Using PBEsol in VASP 6.6.1, the maximum zone-centre phonon frequency without LO shift is calculated for candidates from a set of 11 crystals of space group P-62m, one after another, until one reaches 135 cm⁻¹ within 10 cm⁻¹. Values of the volume per atom for the candidates are known from earlier calculations and are collected below.

```
candidate	volume per atom (Å³)
NbPdSi	14.856
Hf3P2S3	18.679
SrSb	35.977
AlAu5	16.598
TiNbSi	15.500
SrP	27.525
NaSrAs	26.497
CaCuP	16.838
SrAs	29.955
K5NaSe3	35.550
LiO	8.053
```

Earlier results for crystals of space group P-62m show that those with a larger volume per atom mostly have a lower maximum zone-centre phonon frequency without LO shift. This guides the choice of candidates.

The first candidate is TiNbSi, whose maximum zone-centre phonon frequency without LO shift comes out as 489 cm⁻¹. Since the result is above the target, a crystal with a larger volume per atom is chosen next. This is SrAs, whose volume per atom is 29.955 Å³, and its result is 229 cm⁻¹. From the last two results, a linear estimate puts the target at a volume per atom of about 35.181 Å³. The best match among the remaining candidates is K5NaSe3, with 35.550 Å³. It gives 241 cm⁻¹. The result for K5NaSe3 moved away from the target, against the rule of thumb, so the volume per atom is not the only factor that matters. The search continues. Since the result is above the target, a crystal with a larger volume per atom is chosen next. This is SrSb, whose volume per atom is 35.977 Å³, and its result is 139 cm⁻¹. That result is within the tolerance, so this is the crystal that was sought.